At which thickness of a film with (11-20) faces does the ionisation energy of ZnS (wurtzite) reach 6.21 eV? A deviation of 0.01 eV is allowed. The runs use PBEsol in GPAW 26.7.0. The settings at which a calculation may be performed are restricted to 5.7, 7.6, 9.5 and 11.3 Å.

Start at 9.5 Å. The result is 6.15 eV. The value is below the target. The direction is not yet known. A second run at 5.7 Å gives 6.23 eV.

One result is above the target, the other below. They come from 5.7 Å and 9.5 Å. The next run is at 7.6 Å, and it yields 6.21 eV. The target is 6.21 eV, and this is within the tolerance. We stop here.